The task: find the biaxial strain in the (0001) plane at which ZrHf (WC type) has a Fermi velocity of 3.21 ×10⁵ m/s, to within 0.01 ×10⁵ m/s. Each run is a PBEsol calculation in VASP 6.6.1. Keep in mind that runs can be done at 0, +1, +2 and +3 % and nowhere in between.

We start at 0 % and get 3.12 ×10⁵ m/s.

The first result, taken at an end of the range, was too low. That leaves settings on one side only, so we go on with +1 %, which yields 3.15 ×10⁵ m/s.

Draw a straight line through the last two results: it hits the target near +3.0 %. The nearest setting we can use is +3 %, and it gives 3.24 ×10⁵ m/s.

From the last two runs, a linear estimate puts the target at about +2.3 %. At +2 %, the nearest available setting, the result is 3.20 ×10⁵ m/s.

This meets the target within the tolerance, and the search ends.